# Matching a target minimum direct gap in Ti2SnPb3O9 (Pmm2) through the biaxial strain in the (010) plane

Here the goal is a minimum direct gap of 1.83 eV for Ti2SnPb3O9 (Pmm2), within 0.01 eV, and the setting to vary is biaxial strain in the (010) plane. All runs use PBE in CP2K. The available runs are at 0, +1.2, +2.4 and +3.6 %, and computing at any other setting was not possible.

First try: +1.2 %, which gives 1.85 eV.

That is too high, and one run doesn't show which way to go, so the second run is at +3.6 %. It gives 1.93 eV.

That step went the wrong way, so the next run is at 0 %, on the other side. It gives 1.83 eV.

With that, the target is met within tolerance and no further runs are needed.